The question is which biaxial strain in the (001) plane brings the maximum zone-centre phonon frequency without LO shift of Si (diamond) to 514 cm⁻¹, within 1 cm⁻¹. It is answered with LDA in CP2K. Values are available at -1, 0, +1 and +2 %. Other settings have no entries.

The search begins at 0 %, with a result of 520 cm⁻¹. This is above the target, and the direction is not yet known. The next run is at +2 % and gives 508 cm⁻¹.

A linear estimate places the target at about +1.0 %. So the next run is at +1 %, which gives 514 cm⁻¹. That is within the tolerance. In total the search took three runs.